The question is at which biaxial strain in the (110) plane the in-plane stress of LiNi2Sn (Heusler) reaches −3.4 GPa, within 0.5 GPa. Calculations with PBE in the unnamed code answer it. No settings other than -2, -1, +1 and +2 % were accessible to the calculations.

At −1 %, the first run yields −2.0 GPa.

The value so far is too high. Since more stretching needs more tensile stress, the next setting is −2 %, which gives −4.3 GPa.

Between the neighbouring settings −2 % and −1 % the value passes through the target of −3.4 GPa, but neither result is within the tolerance. Of the two, −2 % comes closest, with −4.3 GPa. Interpolating linearly, the target would be reached near −1.6 %.